# The volume per atom of W2Se3S (P2/m) as a function of biaxial strain in the (001) plane

At what biaxial strain in the (001) plane is the volume per atom of W2Se3S (P2/m) equal to 19.5 Å³, within 0.1 Å³? We settle this with PBE+D3(BJ) calculations in VASP. Calculations can be done at -1, 0, +1 and +2 % and at no other settings.

The first run, at 0 %, gives 19.3 Å³. We are too low at the moment. Recall that stretching a crystal usually gives it more volume. Following that, we try +2 % next, which gives 19.9 Å³. A linear estimate from the last two points puts the target near +0.7 %, so we run at +1 %, the closest setting, and get 19.6 Å³. This lands close enough to 19.5 Å³, and we stop.